### Search for the share of Ge replaced by Si that gives K3AuGe4 (Pmmn) a target volume per atom

At which share of Ge replaced by Si does K3AuGe4 (Pmmn) have a volume per atom of 29.62 Å³? A deviation of up to 0.06 Å³ is accepted. The search uses PBEsol calculations run in VASP. Calculations can be performed at 0, 37.5, 62.5, 75 and 100 % and at no other setting.

The first run is made at 62.5 %. It gives 28.95 Å³. The result lies below the target. The direction of change is not yet known. A second run follows at 75 %. It gives 28.80 Å³. The last two results define a straight line. It meets the target near 7 %. The next run is at 0 %, the nearest available setting, and gives 29.64 Å³. The tolerance is met. The search concludes with three runs in total.